# Si2GeO6 (C2): biaxial strain in the (001) plane required for a given density

The question was at which biaxial strain in the (001) plane the density of Si2GeO6 (C2) would be 2.896 g/cm³, with a tolerance of 0.007 g/cm³. It was answered by runs with SevenNet-l3i5 in SevenNet 0.13.0. Only the settings 0, +1, +2 and +3 % were open to calculation.

The run at 0 % came first and gave 3.038 g/cm³. The result up to this point was too high. Because stretching a crystal usually lowers its density, the setting was changed to +2 %. This gave 2.942 g/cm³. The straight line through the two most recent results crossed the target near +3.0 %. At +3 %, the nearest available setting, the result was 2.897 g/cm³. This met the tolerance, and the search stopped after three runs.